To find the biaxial strain in the (001) plane for which the minimum direct gap of BaZrAl2O6 (P2_1/c) equals 5.356 eV within 0.001 eV, we run a series of mBJ calculations in VASP. We used crystal structures relaxed earlier with r2SCAN. We can run calculations at -2.4, -1.2, 0, +1.2 and +2.4 %, and at no other settings.

A first calculation at 0 % yields 5.340 eV. The value is below the target. One run alone cannot tell us the direction, so we try −2.4 % next and obtain 5.261 eV. The last step went the wrong way, so the next run is at +2.4 %, on the other side. It gives 5.359 eV. Because the target sits between the values at 0 % and +2.4 %, we choose +1.2 % next and obtain 5.356 eV. This is close enough to the target of 5.356 eV, within the tolerance, and the search ends after four runs.